Which of 9 crystals of space group P-6m2 that contain bismuth has an elastic constant C12 of 40 GPa, within 3 GPa? The elastic constant C12 is calculated for one candidate at a time with MACE-MPA-0 in MACE 0.3.16. The volume per atom of each candidate is known from previous calculations:

```
candidate   volume per atom (Å³)
GaInBi2Se6                 29.28
La2FeBiO6                  16.44
Zn3BiAs2P                  27.83
Pd4Bi3Sb                   22.69
Ni4Bi3Sb                   19.43
InCo4Bi                    14.55
BaLiBi                     34.61
GaNi3Bi                    15.78
Hf4BiAsP2                  20.09
```

In earlier results for crystals of space group P-6m2 that contain bismuth, the elastic constant C12 is mostly lower when the volume per atom is larger. This is used to choose the next candidate.

1. First calculated: La2FeBiO6, at 115 GPa.
2. Too high. The next choice is GaInBi2Se6, whose volume per atom is larger at 29.28 Å³. It yields 52 GPa.
3. Since the value is above the target, a candidate with a larger volume per atom follows: BaLiBi, at 34.61 Å³. Result: 12 GPa.

After three runs, no match was found. The results so far and the rule that guided the search place the wanted volume per atom between 29.28 Å³ and 34.61 Å³, and no untried candidate falls in that range. The closest result was that of GaInBi2Se6, at 52 GPa.